## WMo3S8 (Cm): finding the strain along [010] under uniaxial stress that gives a chosen uniaxial stress

Using PBE+D3(BJ) in VASP, I searched for the strain along [010] under uniaxial stress that brings the uniaxial stress of WMo3S8 (Cm) to -4.760 GPa, within 0.400 GPa. Runs can be done at -2, -1, +1 and +2 % and at no other setting.

The first run, at +1 %, gave 2.131 GPa. The current value is too high. More stretching needs more tensile stress, so I chose -2 % as the next setting. It gave -4.817 GPa.

Since this lies within the tolerance, no further runs were needed. The search took two runs in total. By interpolating between the runs, I place the exact target of -4.760 GPa at about -1.98 %.